The aim was to find the strain along [110] under uniaxial stress for which the band gap of SrLiGaP2 (I-4m2) equals 1.15 eV to within 0.01 eV. To this end, G0W0@PBE calculations were run with VASP 6.6.1. The calculations were based on structures relaxed in advance with PBEsol. Runs are available at -2, -1, 0, +1 and +2 % only.

At +1 %, a value of 1.19 eV was obtained in the first run. The first value lies above the target. To establish which way to proceed, a second run was carried out at 0 %. The result was 1.24 eV. A linear estimate from the two most recent runs gives about +1.8 %. Since +2 % is the nearest available setting, it was used. The result was 1.15 eV. This lies within the tolerance, and the search is ended.